Our target is a density of 14.48 g/cm³ for Ta6GeSn (Pm-3), within 0.01 g/cm³. We vary the biaxial strain in the (001) plane and calculate each setting with PET-OMat-S in UPET 0.3.1. We restrict the search to 0, +0.5, +1 and +1.5 %, since the setup allows runs at these settings only.

Our first run uses 0 % and returns 14.60 g/cm³.

The result so far is too high. Since stretching a crystal usually lowers its density, the search moves to +1 %, which gives 14.48 g/cm³.

The result matches 14.48 g/cm³ within the tolerance, and the search stops after two runs.